We ask what biaxial strain in the (0001) plane brings the volume per atom of NbW2MoS8 (P3m1) to 17.22 Å³, allowing a deviation of 0.03 Å³. The answer is sought through calculations with GFN1-xTB in tblite. Runs are possible at no settings other than -0.8, 0, +0.8 and +1.6 %, so the question can be answered only to within the spacing of this set.

The first run, at 0 %, gives 17.00 Å³. It is known that stretching a crystal usually gives it more volume. With the current value too low, this fixes the side on which the search must continue, and the run with +1.6 % returned 17.46 Å³. Drawing a straight line through the last two points, one expects the target near +0.77 %. The run at +0.8 %, the nearest setting to this, yields 17.23 Å³. This lies within the tolerance, and the search ends here.